We want the density of AlGa3Sb4 (Amm2) to equal 5.136 g/cm³, within 0.005 g/cm³. The setting we vary is the strain along [010] under uniaxial stress. Each run is a PET-MAD-S 1.6 calculation in UPET 0.3.1. Keep in mind that only a few settings are available. They are -2, -1, 0, +1 and +2 %.

The first run is at 0 %. It gives 5.162 g/cm³.

The current value is too high. Here the physics helps, since stretching a crystal usually lowers its density. The next setting is therefore +1 %. It gives 5.136 g/cm³.

This result is within the tolerance. No more runs are needed.